Candidates for a target effective hole mass among crystals that contain bismuth

This memo records a search among 14 crystals that contain bismuth for an effective hole mass of 0.45 mₑ within 0.04 mₑ, calculating one candidate at a time with r2SCAN+D3(BJ) in the unnamed code.

For each candidate, minimum direct gap is already available from earlier calculations:

```
candidate,minimum direct gap (eV)
Bi3SbTe6 (Cm),0.593
KHf2BiO6 (C2/m),3.679
Bi2Sb4Te9 (Cm),0.428
BiTeBr (Pnma),1.494
GeBiTe3 (P-31m),0.576
InBiS3 (R3m),1.517
SrAgBiSe3 (P2_1/m),1.287
Al2Bi2Te3S3 (Pm),0.783
BiSbSe3 (C2/m),0.749
Bi3SbTe3Se3 (Cm),0.412
TaBiC2 (P6_3mc),1.674
BiSeBr (Pnma),1.997
Bi4Te3S3 (P2/m),0.512
BiBrO (Pnma),3.317
```

Earlier results for crystals that contain bismuth show that a larger minimum direct gap mostly goes with a larger effective hole mass. This guides the choice among crystals that contain bismuth.

The search starts with SrAgBiSe3, which gives 0.82 mₑ. The result is above the target, so the next candidate has a smaller minimum direct gap: Bi2Sb4Te9, at 0.428 eV. It gives 0.12 mₑ. Joining the last two results by a straight line gives a minimum direct gap of roughly 0.833 eV for the target. The closest candidate left is Al2Bi2Te3S3, with 0.783 eV. It gives 0.47 mₑ. This is the crystal sought, and the search ends.